This section determines the pressure at which the density of Au4SnPbP4 (Amm2) reaches 9.962 g/cm³, within 0.020 g/cm³, using PET-MAD-S 1.6 calculations in UPET 0.3.1. Calculations are available only at the settings 0, 1, 2 and 4 GPa.

A first calculation at 0 GPa yields 9.842 g/cm³. The value obtained so far is too low. Since pressure raises the density, the next run uses 1 GPa, which gives 9.957 g/cm³. With the result inside the tolerance, the search is complete after two runs.